A survey of crystals that contain barium in search of a wanted transverse speed of sound

To find a crystal among 11 crystals that contain barium whose transverse speed of sound is 3.91 km/s, within 0.07 km/s, we run MACE-MPA-0 calculations in MACE for one candidate at a time. The following table gives the volume per atom of the candidates, as found in earlier calculations.

| candidate | structure | volume per atom (Å³) |
|---|---|---|
| BaSrRu2O6 | Amm2 | 13.19 |
| Ba2LiBrO6 | Fm-3m | 13.59 |
| BaSrTi2O6 | Fm-3m | 12.70 |
| BaCaC2O6 | R-3m | 14.67 |
| BaSrZr2O6 | Fm-3m | 15.10 |
| BaSrHf2O6 | Fm-3m | 14.54 |
| Ba3Zr2PbO9 | P-3m1 | 15.74 |
| Ba2NbAlO6 | Fm-3m | 13.05 |
| Ba2ScTaO6 | P4/mmm | 14.50 |
| BaF2 | fluorite | 20.85 |
| Ba3AlO5 | I4/mcm | 17.70 |

Earlier results for crystals that contain barium show that those with a larger volume per atom mostly have a lower transverse speed of sound. This guides the choice of the next candidate. The first candidate is BaSrRu2O6, and its transverse speed of sound comes out as 3.12 km/s. The result is too low. Following the rule of thumb, we pick BaSrTi2O6, which has a smaller volume per atom of 12.70 Å³, and obtain 4.44 km/s. From a linear estimate based on the last two candidates, a volume per atom of about 12.90 Å³ should meet the target. The nearest remaining crystal is Ba2NbAlO6, with 13.05 Å³, and its result is 3.87 km/s. It matches the target of 3.91 km/s, and the search stops with this crystal.